**Finding the biaxial strain in the (0001) plane that gives KInS2 (R-3m) a wanted minimum direct gap**

Question: at what biaxial strain in the (0001) plane is the minimum direct gap of KInS2 (R-3m) equal to 3.17 eV, within 0.01 eV? Method: HSE06@PBE calculations with GPAW. The crystal structures were relaxed beforehand with another method, PBEsol. The choice is limited to -0.75, 0, +0.75 and +1.5 %, the only settings at which runs can be made.

Start with +0.75 %: the result is 3.08 eV.

The value is too low. With only one run we cannot yet tell which direction raises it, so a second run follows at -0.75 %: 3.16 eV. That is close enough to 3.17 eV, so we stop.